Target transverse strain for HfC (rock salt): search over strain along [001] under uniaxial stress

Task: find the strain along [001] under uniaxial stress at which the transverse strain of HfC (rock salt) reaches -0.18 %, within 0.03 %. Each run calculates the transverse strain with TPSS in VASP. The available settings are -2, -1, +1 and +2 %. Runs at other settings are not possible.

The search starts at -1 % with a result of 0.14 %. The value is too high, and a crystal that is stretched in one direction usually shrinks across it. The next setting is therefore +2 %, with a result of -0.32 %. A straight line through the last two runs reaches the target at about +1.1 %. The nearest available setting, +1 %, gives -0.17 %. That is close enough to -0.18 %, and no further runs are made.